Target entropy at 298 K of CaF2 (fluorite) reached through the share of Ca replaced by Sr

The aim is an entropy at 298 K of 27.6 J/(K·mol of atoms) for CaF2 (fluorite), within 0.2 J/(K·mol of atoms). The share of Ca replaced by Sr required is searched for with PET-OMAD-S in UPET. Calculations are available for 0, 25, 50, 75 and 100 % only.

Starting at 0 %, a value of 23.0 J/(K·mol of atoms) is obtained. A value that is too low was obtained in the first run, which used the extreme setting. Only one side is therefore left, and 50 % is run next, giving 25.6 J/(K·mol of atoms). The target is estimated at about 88 % by a straight line through the last two points. A run at 100 %, the nearest available setting, gives 27.6 J/(K·mol of atoms). The target of 27.6 J/(K·mol of atoms) is met at 100 %, with 27.6 J/(K·mol of atoms), after three runs.